Using PBEsol in Quantum ESPRESSO, I search for the biaxial strain in the (0001) plane at which the transverse speed of sound of Zr2SN2 (P-3m1) equals 3.865 km/s, within 0.005 km/s. I can only run the calculation at the following settings: -1.5, 0, +1.5 and +3 %.

A run at -1.5 % comes first, and it yields 3.880 km/s. My first run used a setting at the end of the range, and its value came out too high. Only settings on one side remain, so I try 0 % next, which gives 3.863 km/s. That is close enough to the target of 3.865 km/s, and I stop after two runs.